Search log for NaI (rock salt): which share of I replaced by Br gives a lattice parameter a of 6.412 Å, with a tolerance of 0.020 Å? Each point is a TPSS calculation in VASP. Available settings for the runs: 0, 25, 50, 75 and 100 %, and no others.

The search starts at 75 %, which gives 6.169 Å.

This falls short of the target, but a single result does not fix the direction, so the second calculation is placed at 25 %. It comes out at 6.421 Å.

Close enough to 6.412 Å. Done after two runs.